Screening crystals that contain zirconium for a given formation energy

This section looks for a formation energy of -1.736 eV/atom, within 0.100 eV/atom, among 10 crystals that contain zirconium. We compute the formation energy of each candidate separately, with r2SCAN in VASP.

Earlier calculations provide the mean nearest-neighbour distance for each candidate, as listed in the table.

| candidate | mean nearest-neighbour distance (Å) |
|---|---|
| Zr2AgC (P6_3/mmc) | 2.490 |
| Zr3Pd5 (P4/mmm) | 2.799 |
| ZrHf2N2 (R3m) | 2.269 |
| Zr2HfTiN4 (P2/m) | 2.223 |
| Zr2NbCN2 (P3m1) | 2.256 |
| ZrHfTiO6 (P3m1) | 2.113 |
| ZrWTe4 (Pc) | 2.762 |
| Ba4Zr5PbO15 (P4/mmm) | 2.269 |
| ZrHfTe2Se2 (P2/m) | 2.748 |
| ZrTi2N3 (P-3m1) | 2.164 |

Among crystals that contain zirconium, earlier results link a larger mean nearest-neighbour distance to a higher formation energy in most cases. This guides the search.

For ZrWTe4, the first candidate, the formation energy is -0.223 eV/atom.

The value exceeds the target. A smaller mean nearest-neighbour distance is called for. Zr2AgC has 2.490 Å and gives -0.541 eV/atom.

This is too high. So a crystal with a smaller mean nearest-neighbour distance is next: Zr2HfTiN4, with a mean nearest-neighbour distance of 2.223 Å. It gives -1.962 eV/atom.

The value falls short of the target. A larger mean nearest-neighbour distance is called for. ZrHf2N2 has 2.269 Å and gives -1.675 eV/atom.

This crystal meets the target of -1.736 eV/atom. No more candidates need testing.